**Finding the thickness of a film with (110) faces that gives NbAlRu2 (P4/mmm) a chosen density of states near the Fermi level**

Target: a density of states near the Fermi level of 0.79 states/eV per atom ± 0.03 states/eV per atom for NbAlRu2 (P4/mmm). Setting varied: thickness of a film with (110) faces. Method: PBE, run in FLEUR. Only the settings 4.4, 6.6, 8.8 and 11 Å are available for runs.

The search starts at 4.4 Å, which gives 0.99 states/eV per atom. The value from the first run, taken at an end of the range, is too high. This leaves the settings on one side only, and 6.6 Å comes next, giving 0.79 states/eV per atom. This matches the target of 0.79 states/eV per atom within the tolerance, so the search ends after two runs.